**Which of the crystals that contain lead has the wanted minimum direct gap**

This page tracks a search among 14 crystals that contain lead. The goal is a minimum direct gap of 0.8 eV, give or take 0.1 eV. Candidates are calculated one by one with LDA in Quantum ESPRESSO. Before these calculations, all structures had been relaxed with rev-vdW-DF2.

For all candidates, the mean atomic mass is known in advance:

| candidate | structure | mean atomic mass (u) |
|---|---|---|
| SnPbSeS | Amm2 | 109.24 |
| PbO | wurtzite | 111.60 |
| PbS | Cmcm | 119.63 |
| GePbO2 | P4/nmm | 77.96 |
| Pb2SeS | Amm2 | 131.36 |
| Sr2Pb2SO3 | Fmm2 | 83.71 |
| PbHClO | C2/m | 64.91 |
| Pb3SO6 | P2_1/m | 74.97 |
| MgPbI4 | R-3m | 123.18 |
| TaPb3PO8 | R3m | 73.96 |
| GePbO2 | Pc | 77.96 |
| ZnPbSe2 | P3m1 | 107.63 |
| MgPb2O3 | P4mm | 81.12 |
| Pb4TeSeS2 | Pm | 137.44 |

The choice is guided by earlier results for crystals that contain lead. They show that a higher mean atomic mass mostly comes with a smaller minimum direct gap. The search begins with Pb4TeSeS2, which gives 0.5 eV. Too low. We move to a lower mean atomic mass and try MgPbI4 (123.18 u). The result is 1.8 eV. A linear estimate from the last two points suggests a mean atomic mass near 134.15 u. The closest remaining crystal is Pb2SeS, at 131.36 u. The result is 0.8 eV. The result is close enough to the target. So this crystal is the one we wanted.